Which share of Te replaced by Se brings the volume per atom of FeTe2 (Pnnm) to 16.6 Å³? We accept anything within 0.2 Å³. To find out, we run PET-OMat-S in UPET. There are runs at 0, 25, 50, 75 and 100 %. Those are the only settings we can use.

Start with 50 %. The value comes out at 18.9 Å³. The value is above the target. We do not yet know the direction, so the next run is at 100 %. That gives 16.6 Å³. That is close enough to the target. The search took two runs.